Tuning the volume per atom of CuPd (CsCl type) by pressure

This study addressed the pressure required for a volume per atom of 12.63 Å³ in CuPd (CsCl type), within 0.05 Å³. The volume per atom was calculated with PBEsol using the unnamed code. Only the settings 0, 5, 10 and 20 GPa were available for the calculations.

The starting point was 0 GPa, with a result of 12.99 Å³. Because pressure lowers the volume per atom and the last result was too high, the search proceeded to 10 GPa. This run gave 12.38 Å³. A straight line through the last two runs reached the target at about 5.9 GPa. The nearest available setting, 5 GPa, gave 12.66 Å³. This value fell within the tolerance, so the search was concluded after three runs.